### Picking one of the crystals that contain tantalum by its density of states near the Fermi level

The question here is which of 14 crystals that contain tantalum has a density of states near the Fermi level of 0.32 states/eV per atom, within 0.04 states/eV per atom, where the density of states near the Fermi level is calculated with LAK in VASP 6.6.1 one candidate at a time.

For each candidate, the mean nearest-neighbour distance is known from earlier work, and the table below summarises it.

| candidate | mean nearest-neighbour distance (Å) |
|---|---|
| TaSi (Cmmm) | 2.60 |
| TaRe (P4/nmm) | 2.77 |
| HfTaC2 (P-6m2) | 2.27 |
| TaNbCN (R3m) | 2.20 |
| TaNbSiC (R3m) | 2.34 |
| TiTa2Mo3 (P4/mmm) | 2.81 |
| Ta3Nb (Fm-3m) | 2.91 |
| Ta2SiC (R-3m) | 2.33 |
| Ta2NbMo3 (P4/mmm) | 2.83 |
| TaWMoN3 (R3) | 2.20 |
| Ti2TaNi2Si3 (Pm) | 2.42 |
| TaGe (zinc blende) | 2.56 |
| Ta4PtSnC4 (P3m1) | 2.16 |
| TaNbN2 (P3m1) | 1.97 |

Since earlier results for crystals that contain tantalum show that those with a larger mean nearest-neighbour distance mostly have a higher density of states near the Fermi level, we let the mean nearest-neighbour distance guide which candidate comes next.

The first candidate is Ta2NbMo3, and its density of states near the Fermi level comes out as 0.77 states/eV per atom.

Because the result is too high, we choose Ti2TaNi2Si3 next, whose mean nearest-neighbour distance of 2.42 Å is smaller. Its value is 0.73 states/eV per atom.

That is too high, so a crystal with a smaller mean nearest-neighbour distance is next: TaNbN2, whose mean nearest-neighbour distance is 1.97 Å. It gives 0.21 states/eV per atom.

Drawing a straight line through the two latest results suggests a mean nearest-neighbour distance of roughly 2.07 Å. The closest remaining crystal is Ta4PtSnC4, at 2.16 Å, which yields 0.56 states/eV per atom.

The search is closed without a match. In the course of four runs, the computed results and the search rule together indicated that the crystal we want should have a mean nearest-neighbour distance between 1.97 Å and 2.16 Å, yet none of the candidates still left to try has a mean nearest-neighbour distance in that span. The closest we came was with TaNbN2, at 0.21 states/eV per atom.